# Finding the strain along [100] under uniaxial stress that gives AlGaPN (Pmm2) the wanted volume per atom

Our question is this: which strain along [100] under uniaxial stress brings the volume per atom of AlGaPN (Pmm2) to 15.112 Å³, to within 0.009 Å³? To find out, we run calculations with PBEsol in VASP. We can only run the calculations at the following settings: -1.5, -0.75, 0, +0.75 and +1.5 %. Values in between are not available.

For a start, we try 0 %, which gives 15.070 Å³. The value so far is too low. Since stretching a crystal usually gives it more volume, the next run uses +1.5 %, and it gives 15.157 Å³.

With a straight line through the two latest results, we expect the target near +0.72 %. The nearest setting we have is +0.75 %, and there we get 15.113 Å³. That is close enough to the target of 15.112 Å³, so the search stops here after three runs.